To find a crystal with an effective hole mass of 2.030 mₑ within 0.060 mₑ among 10 crystals that contain zinc, candidates are calculated one after another with vdW-DF-C09 in SIESTA 5.4.2. The crystal structures had been relaxed beforehand with PBEsol.

Values of the band gap, known from earlier calculations, are given for each candidate in the table below.

```
candidate   structure  band gap (eV)
Zn5Te4S           R3m            0.7
ZnGeN2           R-3m            0.8
ZnGeSn2O6          R3            1.9
MgZn4Se4S         R3m            1.6
MgZnSn2O6          R3            2.0
Ta2Zn3CdN6         C2            1.5
Ta2ZnCd3N6       C2/m            0.9
ZnPbSb4O12      P-31m            1.8
Zn2CdHgTe4        R3m            0.4
ZnCdSe2        P6_3mc            0.8
```

Earlier results for crystals that contain zinc show that those with a larger band gap mostly have a larger effective hole mass, and this guides the choice of candidates.

For Zn2CdHgTe4, the first candidate, the result is 0.112 mₑ. This is too low, so a crystal with a larger band gap is next: MgZnSn2O6, with 2.0 eV. It gives 2.056 mₑ. This crystal meets the target of 2.030 mₑ, so the search ends after two runs.